We sought the pressure at which Ti6GaSb (P-6m2) had a lattice parameter c of 4.5887 Å, within 0.0050 Å, and answered the question with r2SCAN in VASP. Only the settings 0, 2.5, 5, 7.5 and 10 GPa were open to calculation.

Starting at 0 GPa, the calculation gave 4.6890 Å. The current result was too high. As pressure usually shortens the lattice parameters, the setting was moved to 2.5 GPa, where the value came out at 4.6608 Å. A linear estimate from the last two runs placed the target near 8.9 GPa. The run was made at the nearest available setting, 10 GPa, and gave 4.5865 Å. It fell within the tolerance, so the search stopped at this point.

All calculations mentioned in this section appear below, listed in the sequence in which they were run.

| pressure (GPa) | c (Å) |
|---|---|
| 0 | 4.6890 |
| 2.5 | 4.6608 |
| 10 | 4.5865 |